Finding a crystal with a given volume per atom among crystals of space group Cm

Which of 13 crystals of space group Cm has a volume per atom of 26.617 Å³, within 0.800 Å³? To answer this, the volume per atom of one candidate after another is calculated with PET-MAD-S 1.6+D3(BJ) in UPET.

The mean atomic mass of each candidate is known beforehand and appears in the table below.

| candidate | mean atomic mass (u) |
|---|---|
| Cd2Hg2Te3Se | 135.97 |
| WMo3Se7S | 88.05 |
| AlIn3As4 | 83.89 |
| Sc3AlInN5 | 34.67 |
| Al3Ga3Sb2As3P | 65.78 |
| Sc3Al2GaN6 | 28.55 |
| Ga2InSb3 | 103.26 |
| Hf2SeS3 | 88.69 |
| Sb6Te4Se4S | 105.93 |
| Al2Ga3InSb6 | 92.38 |
| Zn6Te5S | 88.53 |
| ZnCdSeS | 72.21 |
| BiSb2AsTe5Se | 124.44 |

In earlier results for crystals of space group Cm, candidates with a higher mean atomic mass have mostly had a larger volume per atom. This is used here to narrow the choice.

The first calculation, for Al3Ga3Sb2As3P, yields a volume per atom of 23.932 Å³. As the result falls short of the target, we turn to a crystal with a higher mean atomic mass, namely AlIn3As4 (83.89 u), which yields 26.516 Å³. With a result of 26.516 Å³, AlIn3As4 meets the target of 26.617 Å³. The search took two runs.